This search looks for the biaxial strain in the (0001) plane that brings the maximum zone-centre phonon frequency without LO shift of Sc2Ge2Te5 (P-3m1) to 233 cm⁻¹, within 1 cm⁻¹, using rVV10 in the unnamed plane-wave code. Calculations are available at -3, -2, -1 and 0 % and at no other settings.

First run at 0 % gives 227 cm⁻¹. The first run used an extreme setting and gave a value that is too low, so only settings on one side remain. Next is −2 %, which gives 238 cm⁻¹.

By a straight line through the last two points, the target lies at about −1.1 %. The run at −1 %, the closest setting available, gives 233 cm⁻¹. This is within the tolerance, so the search ends.